**Which biaxial strain in the (111) plane gives the band gap we want for Cu2O (Pn-3m)**

Goal: find the biaxial strain in the (111) plane that brings the band gap of Cu2O (Pn-3m) to 2.71 eV, give or take 0.01 eV. Method: PBE0, code: VASP. Before these calculations, all structures had been relaxed with PBE. Only 0, +1, +2 and +3 % are available as settings for a run.

Starting point: 0 %, which gives 2.74 eV. The first run sat at one end of the available range and came out too high, so only settings on one side remain. The next run uses +2 % and gives 2.68 eV. Drawing a straight line through the last two points puts the target near +1.0 %. So we go to +1 %, which gives 2.71 eV. That is within the tolerance, so the search ends here.

Below is the full list of runs, in the same order as they were made.

```
strain (%)  band gap (eV)
0                    2.74
2                    2.68
1                    2.71
```